Which biaxial strain in the (0001) plane gives WMoTeSe3 (P3m1) a density of 8.533 g/cm³, to within 0.030 g/cm³? We find out by calculating with PBE+D3(BJ) in VASP 6.6.1. We can only run calculations at -3.6, -2.4, -1.2 and 0 %, so those are the settings we have to work with.

Running first at -2.4 %, we get 8.889 g/cm³. Right now we are too high. Here the physics helps: stretching a crystal usually lowers its density. That points us to 0 %, which gives 8.553 g/cm³. This one lands close enough to 8.533 g/cm³, inside the tolerance, and the search ends.